Candidates are taken from 14 crystals of space group I-4m2 that contain carbon and calculated one by one with VASP at the r2SCAN level, until one has a density of states near the Fermi level within 0.03 states/eV per atom of 0.22 states/eV per atom.

Mean atomic mass of the candidates, known in advance:

```
candidate  mean atomic mass (u)
Zr2Ge2SnC                    76
HfTiCN                       63
Si4C                         25
V2Ge2SnC                     63
Ti2Mo2CN                     52
Si5GeC4                      26
Ti2W2CN                      82
Si2Ge2SnC                    55
V3W2C5                       58
Ta2Ge2SnC                   106
Si5Ge2C3                     32
Si2GeSnC2                    45
Ge2SnPb2C                   115
W2Ge3C5                      65
```

Trend used for selection, valid for crystals of space group I-4m2 that contain carbon: a higher mean atomic mass usually goes with a higher density of states near the Fermi level, according to earlier results.

Candidate 1: Ta2Ge2SnC, result 0.57 states/eV per atom. The result exceeds the target. The next choice, W2Ge3C5, has a lower mean atomic mass of 65 u and gives 0.33 states/eV per atom. A straight line through the last two results puts the target at a mean atomic mass of about 46 u. Of the candidates left, Si2GeSnC2 comes nearest, at 45 u, and it gives 0.08 states/eV per atom. Linear estimate from the last two results: mean atomic mass ≈ 56 u. Nearest remaining candidate: Si2Ge2SnC (55 u), result 0.21 states/eV per atom. This is the crystal being searched for, and the search ends.